## Screening films that contain tin by ionisation energy

Using PBE in GPAW 26.7.0, we calculate the ionisation energy of 9 films that contain tin one after another until one reaches 6.893 eV within 0.100 eV. Earlier calculations provide the band gap for every candidate, as the following table shows.

<table>
<tr><th>candidate</th><th>crystal structure</th><th>film</th><th>band gap (eV)</th></tr>
<tr><td>CaSnO3(001)</td><td>Pnma</td><td>5.6 Å</td><td>1.8</td></tr>
<tr><td>ZnSnO3(0001)</td><td>R-3</td><td>14.3 Å</td><td>1.7</td></tr>
<tr><td>Ge2SnTeSe2(11-20)</td><td>P3m1</td><td>6.2 Å</td><td>0.7</td></tr>
<tr><td>SiGeSn2(001)</td><td>C2/m</td><td>7.5 Å, H-capped</td><td>0.7</td></tr>
<tr><td>GeSnO4(001)</td><td>P2_1/c</td><td>7.5 Å</td><td>0.8</td></tr>
<tr><td>Sn2H(110)</td><td>–</td><td>9 Å, H-capped, H at the surface</td><td>0.3</td></tr>
<tr><td>Ge5Sn(11-20)</td><td>P3m1</td><td>8.4 Å, H-capped</td><td>0.7</td></tr>
<tr><td>SnO2(010)</td><td>Pbcn</td><td>8.7 Å</td><td>1.0</td></tr>
<tr><td>Cd2SnO4(010)</td><td>Pbam</td><td>5.1 Å</td><td>0.9</td></tr>
</table>

Earlier results for films that contain tin show that those with a larger band gap mostly have a higher ionisation energy, and this trend guides the choice among the candidates.

For Ge5Sn(11-20), the first candidate, we obtain an ionisation energy of 4.518 eV.

This is too low, so we turn to a crystal with a larger band gap: ZnSnO3(0001), with 1.7 eV, gives 6.885 eV.

The calculation for ZnSnO3(0001) gives 6.885 eV, which meets the target.